This search covers 12 crystals that contain sulfur. The aim is a density of 5.236 g/cm³, within 0.200 g/cm³, calculated with PET-OMat-S in UPET 0.3.1, one crystal after another. Known beforehand for all candidates, the mean atomic mass is:

\begin{tabular}{lr}
\hline
candidate & mean atomic mass (u) \\
\hline
LiAlS2 (R-3m) & 25 \\
LiS (P-62m) & 20 \\
Mg4TeSeS2 (P-4m2) & 46 \\
GaCuS2 (I-42d) & 49 \\
Hg3Pb2SeS4 (Imm2) & 122 \\
ZnS (NiAs type) & 49 \\
Na2S (P6\_3/mmc) & 26 \\
CdPbS2 (C2/m) & 96 \\
Cd3Se2S (P3m1) & 88 \\
Mg5ZnS6 (P31m) & 32 \\
Zn2TeS (Cm) & 73 \\
MnZnSeS (P3m1) & 58 \\
\hline
\end{tabular}

Earlier results for crystals that contain sulfur show that those with a higher mean atomic mass mostly have a higher density. This guides the choice of candidates. MnZnSeS goes first, with a density of 4.179 g/cm³. Below target, so a higher mean atomic mass is next: Zn2TeS (73 u) gives 4.917 g/cm³. The linear estimate from the last two results points to a mean atomic mass near 79 u. The closest remaining candidate is Cd3Se2S, at 88 u. Result: 5.098 g/cm³. The result meets the target of 5.236 g/cm³, so this crystal is the answer.